### Formation energy of crystals that contain molybdenum: search for a target value

Which of 14 crystals that contain molybdenum has a formation energy of -0.667 eV/atom within 0.040 eV/atom? Candidates are calculated one after the other with rev-vdW-DF2 in VASP. Values of volume per atom for each candidate, from earlier calculations, are listed below.

```
candidate   structure  volume per atom (Å³)
MoSnS4           Pmma                 19.99
TiReMo2Se8      P-6m2                 20.78
HfMoS4           C2/m                 19.38
ReMoS4            R3m                 17.66
MoO3           P2_1/m                 12.75
ZrMoS4           P2/m                 19.35
WMo3Se8         P-6m2                 20.53
MoBiF           P-6m2                 19.51
TiReMo2Te8      P-6m2                 25.87
Mo4Te4SeS3         Pm                 22.05
Zr2MoSnS8        P3m1                 21.21
Nb2WMoSe8        Pmm2                 21.17
W2Mo2Te7Se       P3m1                 24.75
TiReMo2S8       P-6m2                 18.05
```

For crystals that contain molybdenum, earlier results indicate that a larger volume per atom mostly goes with a higher formation energy. The next candidate is chosen on this basis. TiReMo2Se8 is calculated first and gives -0.612 eV/atom. Too high. Moving to a smaller volume per atom, the next run is WMo3Se8 (volume per atom 20.53 Å³), with a result of -0.650 eV/atom. This is the required crystal. The search is complete after two runs.